### Reaching a wanted maximum zone-centre phonon frequency without LO shift in SrTiO3 (cubic perovskite) by adjusting the biaxial strain in the (110) plane

We now ask at which biaxial strain in the (110) plane the maximum zone-centre phonon frequency without LO shift of SrTiO3 (cubic perovskite) reaches 600 cm⁻¹, to within 5 cm⁻¹, and we answer this with calculations using PBE in VASP 6.6.1. In answering this, we are restricted to the settings at which a run can be made, namely -3.6, -2.4, -1.2 and 0 %.

Our first run is made at 0 % and returns 509 cm⁻¹. A value that is too low at an end of the range tells us which way to go, since settings exist on one side only. The next step is -1.2 %, and this run gives 534 cm⁻¹. If we draw a straight line through the last two results, it meets the target at roughly -4.4 %. We therefore run at -3.6 %, the closest setting available, and obtain 600 cm⁻¹. The result therefore lies close enough to the target of 600 cm⁻¹, and we stop after three runs.